Using VASP with PBE, we looked for the strain along [001] under uniaxial stress at which ZrHfO4 (Cmmm) attains a static permittivity of 36.39, accepting results within 0.40. Runs are available at 0, +1, +2 and +3 % and at no other settings.

At 0 %, the starting point, the result is 33.87.

Because the first run was already at a limit of the range and came out too low, the remaining choices all fall on one side. +1 % was next in line and produced 35.57.

We are closer now but not there yet, so we went on to +2 % and found 37.79.

We could not find a setting within the tolerance of the target. The neighbouring settings +1 % and +2 % give results on either side of 36.39, and +1 % is the closer one at 35.57. A linear estimate between them reaches the target near +1.4 %.

The runs are gathered below, in the same order in which they were performed.

```
strain (%)  static relative permittivity
0                                  33.87
1                                  35.57
2                                  37.79
```